## Finding the biaxial strain in the (001) plane that gives FeNi6Pt (Pmm2) a chosen mean nearest-neighbour distance

At which biaxial strain in the (001) plane does the mean nearest-neighbour distance of FeNi6Pt (Pmm2) reach 2.4603 Å, to within 0.0020 Å? Calculations with EAM in LAMMPS answer the question. The available runs cover -1.5, -1, -0.5 and 0 % and nothing in between.

Starting from 0 %, the calculation gives 2.4638 Å. So far the result is too high, and stretching a crystal usually moves its atoms apart. That points the search toward -1 %, where the value becomes 2.4435 Å.

The results at -1 % and 0 % bracket the target. A run at -0.5 %, between them, yields 2.4541 Å. The search ends without a match. The target, 2.4603 Å, falls between the results for -0.5 % and 0 %, two adjacent settings, yet both miss it by more than the tolerance. The nearest result is 2.4638 Å, from 0 %. Drawing a straight line between the two results puts the target at roughly -0.18 %.

Listed below, in order of execution, are the runs that the text has just walked through.

```
strain (%)	mean nearest-neighbour distance (Å)
0	2.4638
-1	2.4435
-0.5	2.4541
```